Finding the share of Zn replaced by Cd at which Mg2Zn3O5 (Cm) reaches a given lattice parameter a

We want to find the share of Zn replaced by Cd that brings the lattice parameter a of Mg2Zn3O5 (Cm) to 11.17 Å, with a tolerance of 0.04 Å, using LDA calculations in CP2K. In this exercise the calculations can be carried out only at the settings 0, 33.3, 66.7 and 100 %, so the answer must be chosen from among these values.

Our first run is made at 33.3 %, and it gives 10.83 Å.

The value is below the target. Since one run alone does not show the direction, we try 100 % next and obtain 11.37 Å.

If the last two results are joined by a straight line, the target falls at about 75 %. We calculate at 66.7 %, the available setting nearest to it, and get 11.14 Å.

That is close enough to 11.17 Å to meet the tolerance, and the search is therefore finished.

The runs discussed so far are gathered here, listed in the order in which they were performed.

| share replaced (%) | a (Å) |
|---|---|
| 33.3 | 10.83 |
| 100 | 11.37 |
| 66.7 | 11.14 |